## Worked example: choosing from crystals of space group Pm that contain nitrogen by band gap

Which of 11 crystals of space group Pm that contain nitrogen has a band gap of 0.72 eV, to within 0.09 eV? The band gap is calculated with PBEsol in GPAW 26.7.0, one candidate at a time.

From earlier calculations, the mean nearest-neighbour distance of each candidate is already known, as listed below.

```json
[
  {"candidate": "ZrZnAl2N4", "mean nearest-neighbour distance (Å)": 1.926},
  {"candidate": "V3Al3N8", "mean nearest-neighbour distance (Å)": 1.808},
  {"candidate": "GeSn5N8", "mean nearest-neighbour distance (Å)": 1.978},
  {"candidate": "Zr2Si3GeN8", "mean nearest-neighbour distance (Å)": 1.803},
  {"candidate": "ZrSi3Ge2N8", "mean nearest-neighbour distance (Å)": 1.785},
  {"candidate": "HfSi2N4", "mean nearest-neighbour distance (Å)": 1.782},
  {"candidate": "HfSi5N8", "mean nearest-neighbour distance (Å)": 1.757},
  {"candidate": "Na2PNO6", "mean nearest-neighbour distance (Å)": 1.560},
  {"candidate": "ScAlGaInN4", "mean nearest-neighbour distance (Å)": 1.969},
  {"candidate": "NbZn2BiN4", "mean nearest-neighbour distance (Å)": 1.996},
  {"candidate": "Hf2Si3GeN8", "mean nearest-neighbour distance (Å)": 1.807}
]
```

In earlier results for crystals of space group Pm that contain nitrogen, those with a larger mean nearest-neighbour distance have mostly had a smaller band gap, so we choose candidates with this in mind. We begin with HfSi5N8, and its band gap is found to be 2.89 eV. That is too high, so we turn to a crystal with a larger mean nearest-neighbour distance: NbZn2BiN4, whose mean nearest-neighbour distance is 1.996 Å. It gives 0.80 eV. With this result we have found the crystal sought, and the search ends.